Question: what pressure gives CaMoO3 (cubic perovskite) a volume per atom of 11.95 Å³, within 0.03 Å³? The runs below use PW91 as implemented in GPAW 26.7.0. I can run calculations only at the following settings: 0, 3, 6 and 12 GPa.

The first run, at 0 GPa, gives 12.30 Å³.
The value so far is too high. Since pressure lowers the volume per atom, I moved to 3 GPa, which gives 12.11 Å³.
The linear estimate from the last two runs is about 5.5 GPa. I run the closest setting, 6 GPa, and get 11.93 Å³.
The value is close enough to 11.95 Å³, so I end the search after three runs.